Searching among films that contain strontium for a target surface energy

Out of 11 films that contain strontium, I looked for one with a surface energy of 0.53 J/m², within 0.04 J/m². Each candidate was calculated in turn using SevenNet-0 in SevenNet.

Values of the mean nearest-neighbour distance from earlier calculations are available for all the candidates and are listed in the table.

```
candidate,crystal structure,film,mean nearest-neighbour distance (Å)
Sr2CuO3(100),Immm,7.1 Å,2.0864
Sr3SiO(001),Pnma,7.0 Å,2.6241
SrHfO3(100),Pnma,8.7 Å,2.1192
Sr2MgWO6(100),I4/m,8.4 Å,2.0141
SrZnO2(010),Pnma,5.0 Å,2.0338
Sr2TiO4(100),I4/mmm,3.9 Å,2.0578
BaSrI2F2(010),P2_1/m,6.8 Å,2.6787
SrCu2As2(100),I4/mmm,8.3 Å,2.5552
SrTiO3(100),I4/mcm,5.6 Å,1.9754
Sr2HfTiO6(100),I4/m,8.4 Å,2.0597
SrSi(001),Cmcm,12.1 Å,2.8241
```

Among films that contain strontium, previous results show that the surface energy is mostly lower where the mean nearest-neighbour distance is larger, so the choice was guided by the mean nearest-neighbour distance. The calculation for Sr2HfTiO6(100), the first candidate, gives 1.04 J/m². As this is too high, a crystal with a larger mean nearest-neighbour distance was needed, and SrCu2As2(100), at 2.5552 Å, gives 0.56 J/m². Since this is within the tolerance, the search ended here with the crystal that was being looked for, having needed two runs.